## Biaxial strain in the (001) plane as a control on the maximum atomic spin moment of FeNiN (P4/mmm)

Which biaxial strain in the (001) plane gives FeNiN (P4/mmm) a maximum atomic spin moment of 2.308 μB, within 0.004 μB, is the question here, and calculations with PBE in GPAW 26.7.0 settle it. Runs are available at 0, +0.5, +1 and +1.5 % and at no other settings.

Starting at 0 %, we find 2.253 μB. With the first run at the edge of the range and its value too low, every remaining candidate lies on one side. The search turns to +0.5 % and obtains 2.282 μB. From the last two runs, a linear estimate gives about +0.95 %. The nearest setting we can use is +1 %, which yields 2.309 μB. With this result inside the tolerance, the search concludes.